Finding the number of layers that gives CdCl2 (R-3m) the electron affinity I want

The question is at which number of layers the electron affinity of CdCl2 (R-3m) reaches 4.190 eV, within 0.020 eV, and PBE+D3(BJ) calculations in GPAW 26.7.0 are used to find it. Runs are only possible at 1, 2, 3 and 4 layers, so the answer has to come from one of those settings.

The first run, at 4 layers, gives 4.317 eV. The first run used the setting at the very end of the range, and its result was too high, so the search continued with the settings on the only side left, beginning with 3 layers. It gave 4.275 eV. The direction was right, but the step was too small. Going further, to 1 layer, yields 3.996 eV. The target lies between the results at 1 layer and 3 layers, so the next run is at 2 layers, in between, and it gives 4.194 eV. That falls within the tolerance, so no further runs are needed.